At which biaxial strain in the (001) plane does the band gap of Si2GeN4 (Cc) reach 3.388 eV, within 0.008 eV? Calculations with PBE in VASP are used to find out. Runs can be performed at -3, -2, -1 and 0 % and at no other settings.

Run one is made at 0 % and gives 3.219 eV. A value too low at the extreme setting leaves settings on one side only. Of these, −2 % comes next. Its result is 3.385 eV. This meets the tolerance. The search is complete.